Finding the strain along [1-100] under uniaxial stress that sets the volume per atom of YB2 (P6/mmm)

The target is a volume per atom of 12.01 Å³ for YB2 (P6/mmm), within 0.01 Å³. The setting to vary is the strain along [1-100] under uniaxial stress. Each run uses rSCAN in VASP. We can run the calculation at -1.5, -0.75, 0, +0.75 and +1.5 % only.

The first run is at 0 %. It gives 12.07 Å³.

At this point the value is too high. The next setting follows from a known fact: stretching a crystal usually gives it more volume. So we take -0.75 %. This gives 12.01 Å³.

This is within the tolerance. The search ends.